**Which of the crystals that contain magnesium has the required electronic permittivity**

Using VASP 6.6.1 at the PBEsol level, we looked for a crystal among 13 crystals that contain magnesium whose electronic permittivity is 2.105, within 0.200, one calculation at a time.

For each candidate, the band gap from earlier calculations is as follows:

```
candidate  structure  band gap (eV)
Mg4Te2SeS      P-42m           1.69
Mg4SO3         Pm-3m           3.71
MgZn3S4        P-43m           2.30
CaMg3Se4          Cm           2.39
MgHfB2O6         R-3           4.93
MgS2            Pa-3           2.34
MgHf2O5         Cmcm           4.84
Mg2BeCdS4         Cm           2.46
Mg3CdF8         Cmmm           4.82
Na2MgC2O6        R-3           4.42
MgZrN2          R-3m           0.99
MgCdS2          R-3m           1.33
MgF2        fluorite           6.27
```

Earlier results for crystals that contain magnesium suggest that the electronic permittivity is mostly lower where the band gap is larger, and the search uses this as a guide.

The first candidate is MgS2, with an electronic permittivity of 5.882. That is too high, so next is a crystal with a larger band gap: MgHfB2O6, at 4.93 eV. It gives 3.507. Too high. A larger band gap should help, so MgF2 (6.27 eV) comes next, giving 2.121. That identifies the crystal sought, and no further candidates are needed.